Calculations with PET-OMAD-S in UPET are used to search 13 crystals that contain tin for one with an elastic constant C44 of 21.3 GPa, within 2.0 GPa. Only one candidate is calculated at a time. The volume per atom of each candidate is known from earlier calculations and is listed in the table below.

| candidate | structure | volume per atom (Å³) |
|---|---|---|
| Li2WSnO6 | P4/m | 11.251 |
| Cd3SnSe4 | P4/mmm | 23.252 |
| CaGaSnH | P3m1 | 19.474 |
| Si4Ge5Sn | I-4m2 | 22.521 |
| SnC | rock salt | 13.329 |
| NaSn | P4/mmm | 25.240 |
| KSnP | P6_3mc | 28.727 |
| CuAgHgSnS4 | I-4 | 22.283 |
| CdSnSb2 | I-42d | 34.235 |
| GeSn2S3 | P-3m1 | 22.006 |
| LiInSn | P6_3/mmc | 23.037 |
| SnPbTeSe | R3m | 29.729 |
| KSnAs | P6_3mc | 30.765 |

For crystals that contain tin, earlier results indicate that the elastic constant C44 is mostly lower where the volume per atom is larger. This trend is used in choosing the next candidate.

1. For Si4Ge5Sn, taken first, the elastic constant C44 comes out as 44.1 GPa.
2. This is too high, so a crystal with a larger volume per atom is taken next: KSnP, whose volume per atom is 28.727 Å³. It gives 16.7 GPa.
3. This is too low, so a crystal with a smaller volume per atom is taken next: NaSn, whose volume per atom is 25.240 Å³. It gives 16.4 GPa.
4. For NaSn, the value departs from the target instead of approaching it, which shows that the volume per atom is not the only factor. The search goes on. Since the result falls short of the target, the next candidate should have a smaller volume per atom. Cd3SnSe4 is chosen (23.252 Å³), and 20.4 GPa is obtained.

Since the target of 21.3 GPa is met within the tolerance, this crystal is taken as the answer.